For Y2O3 (P-3m1), the maximum zone-centre phonon frequency without LO shift should reach 492 cm⁻¹, within 2 cm⁻¹. The biaxial strain in the (0001) plane needed is found with PBEsol in the unnamed code. The choice is limited to 0, +0.8, +1.6 and +2.4 %, since runs are possible only there.

A first run at 0 % yields 503 cm⁻¹. At the first setting, which lies at one end of those available, the value is too high. It follows that the next candidate is +1.6 %. This run gives 480 cm⁻¹. A straight line through the last two runs reaches the target at about +0.77 %. The nearest available setting, +0.8 %, gives 491 cm⁻¹. That is close enough to 492 cm⁻¹. The search needed three runs in all.